### HfTeSe (C2/m) and pressure: a step-by-step search for a wanted density

Our question is at what pressure the density of HfTeSe (C2/m) reaches 8.435 g/cm³, allowing a tolerance of 0.050 g/cm³. To answer it, we run calculations with rVV10 in the unnamed code. Only 0, 2, 4 and 6 GPa are available as settings for the runs, and any answer must be chosen from among them.

To get started, we calculate at 0 GPa and obtain 7.394 g/cm³. With a value that is too low, we can use what physics tells us to pick the next setting. In this case pressure raises the density, which points toward 2 GPa, and that setting gives 7.823 g/cm³. If we draw a straight line through the two most recent results, it meets the target near 4.9 GPa. We therefore run at 4 GPa, the closest available setting, and get 8.157 g/cm³. A linear estimate from the last two runs points to roughly 5.7 GPa. The nearest setting we can use is 6 GPa, which gives 8.444 g/cm³. The result lies within the tolerance, which means the search is finished. Reaching 8.435 g/cm³ took four runs.